We want the pressure that brings the band gap of AlBN2 (Amm2) to 4.00 eV, with a tolerance of 0.01 eV. To find it, we run calculations with HSE06@PBE in GPAW at several settings. Before these calculations, the crystal structures had been relaxed with PBE+D3(BJ). Only the settings 0, 2, 4 and 6 GPa are open to us, so we work with these.

The first run, at 0 GPa, gives 3.87 eV. We began at one end of the range and got a value below the target. The search can only continue in one direction now. Trying 4 GPa gives 3.95 eV. Drawing a straight line through the last two points, we expect the target near 6.5 GPa. We run the closest setting, 6 GPa, and get 4.00 eV. This meets the target of 4.00 eV within the tolerance, which took three runs in all.